One candidate at a time, the volume per atom of 8 crystals that contain barium is calculated with r2SCAN in VASP 6.6.1 until one comes to 13.35 Å³ within 0.80 Å³.

The candidates are listed below with their mean atomic mass, which is already known.

```
candidate   structure  mean atomic mass (u)
BaAlGe          P-6m2                    79
BaSrGe6         Fm-3m                    83
BaSrZrGeO6      F-43m                    48
BaPCl              Cc                    68
BaTaNO2        P4/mmm                    73
BaSr           P4/mmm                   112
BaGe2O5           P-1                    45
BaPb5          P6/mmm                   196
```

Earlier results suggest that, within crystals that contain barium, the volume per atom is mostly larger where the mean atomic mass is higher. This informs the next choice. Starting with BaGe2O5, the calculated volume per atom is 12.44 Å³. The last result is too low, so a crystal with a higher mean atomic mass comes next: BaSrZrGeO6, at 48 u. It gives 12.88 Å³. Close enough to 13.35 Å³, so this crystal is the one looked for.